Among 13 crystals of space group P4/mmm, one is sought whose volume per atom equals 11.1 Å³, to within 0.8 Å³. Candidates are calculated one after another with PBE, using VASP. For all candidates, the mean atomic mass is available beforehand and appears in the table that follows.

| candidate | mean atomic mass (u) |
|---|---|
| Al5Ni2Pd3 | 57 |
| Sn2C3 | 55 |
| TaWI | 164 |
| Cd4S | 96 |
| Hf5S3 | 124 |
| Al2BN3 | 18 |
| BaS4 | 53 |
| Ge3Sn2 | 91 |
| WBO4 | 43 |
| Pd2IrSi2 | 92 |
| Al6CoNi5 | 43 |
| TiSeF2 | 41 |
| Zr2H3 | 37 |

Earlier results for crystals of space group P4/mmm show that those with a higher mean atomic mass mostly have a larger volume per atom, and this tendency guides the choice of candidates.

1. The search begins with Hf5S3, for which the calculation gives 18.0 Å³.
2. As the result is too high, Ge3Sn2 is chosen next, its mean atomic mass of 91 u being lower. It produces 25.0 Å³.
3. The result for Ge3Sn2 moved away from the target, contrary to the rule of thumb, which shows that the mean atomic mass does not determine the outcome alone. The search continues nonetheless. Since the value exceeds the target, the search turns to a crystal with a lower mean atomic mass, namely Zr2H3 (37 u). The result is 14.9 Å³.
4. This result is too high, so a crystal with a lower mean atomic mass is taken next: Al2BN3, whose mean atomic mass is 18 u. It gives 11.6 Å³.

This crystal thus satisfies the condition of the search, which ends here.